Searching crystals of four elements for a target maximum zone-centre phonon frequency without LO shift

One at a time, 12 crystals of four elements are calculated with PBE in the unnamed plane-wave code until one shows a maximum zone-centre phonon frequency without LO shift of 727 cm⁻¹, within 20 cm⁻¹.

Listed below is the volume per atom of each candidate, taken from earlier calculations.

```
candidate     structure  volume per atom (Å³)
Mg2GeSnO6            R3                 10.87
Al2B3P2N3            Cm                 10.22
CsLuTi2O6          Amm2                 13.60
K2Li2GeSe4         Fddd                 27.46
Mg2Zn3Te3Se2        R3m                 28.64
La2MgCdAg4       P4/mmm                 23.98
Ca2LiOsO6         Fm-3m                 11.49
Sr2NbAlO6        P4/mmm                 12.33
In4SbAs2P          Pmm2                 30.37
Al4SbAs2P            Cm                 24.32
ZrTi2Pb3O9        P-3m1                 13.35
Ba2ZrTiO6          Amm2                 14.37
```

Earlier results for crystals of four elements show that those with a larger volume per atom mostly have a lower maximum zone-centre phonon frequency without LO shift, which guides the choice among these candidates.

1. Calculated first, Al2B3P2N3 gives 944 cm⁻¹.
2. Since the result is too high, the next candidate has a larger volume per atom. This is Ba2ZrTiO6, at 14.37 Å³, and it gives 681 cm⁻¹.
3. On a straight line through the two latest results, the target lies near a volume per atom of 13.64 Å³. Among the remaining candidates, CsLuTi2O6 (13.60 Å³) is closest and yields 699 cm⁻¹.
4. Too low a result calls for a smaller volume per atom, and Sr2NbAlO6, with 12.33 Å³, gives 726 cm⁻¹.

Since this is within the tolerance of the target value, this crystal is the one that was looked for, found after four runs.